ZrSiC2 (R3m) and biaxial strain in the (0001) plane: a step-by-step search for a wanted band gap

The task is to find the biaxial strain in the (0001) plane at which ZrSiC2 (R3m) has a band gap of 2.061 eV, give or take 0.020 eV. We use GLLB-SC in GPAW and try one setting after another. Before these calculations, the crystal structures had already been relaxed with a different method, PBE. Only 0, +1.5, +3 and +4.5 % are available as settings for the runs, and any answer must be chosen from among them.

To get started, we calculate at +3 % and obtain 2.314 eV. This is too high, but from a single run we cannot yet tell which way to go, so we make a second run at 0 %. It gives 2.047 eV. The result lies within the tolerance, which means the search is finished. Reaching 2.061 eV took two runs.